Using PBE in SIESTA 5.4.2, runs at several settings of biaxial strain in the (0001) plane are made until the density of Mg2Zn5CdO8 (R3m) lies within 0.007 g/cm³ of 5.003 g/cm³. Only the following settings are available: -0.75, 0, +0.75 and +1.5 %.

A first calculation at 0 % yields 4.955 g/cm³.
The value so far is too low. Since stretching a crystal usually lowers its density, the next setting is -0.75 %, which gives 5.001 g/cm³.
Here the result meets the target of 5.003 g/cm³ within the tolerance, and the search is finished.